At which biaxial strain in the (001) plane does the effective electron mass of Nb2Pd3Se8 (Pbam) reach 0.53 mₑ, within 0.01 mₑ? Calculations with PBEsol in Quantum ESPRESSO answer this. Runs can only be done at -1, 0, +1 and +2 %. Nothing in between is available.

The first run, at 0 %, gives 0.48 mₑ.

With the value too low and no trend from one run, the next calculation at -1 % gives 0.53 mₑ. That is close enough to the target of 0.53 mₑ, so the search stops here after two runs.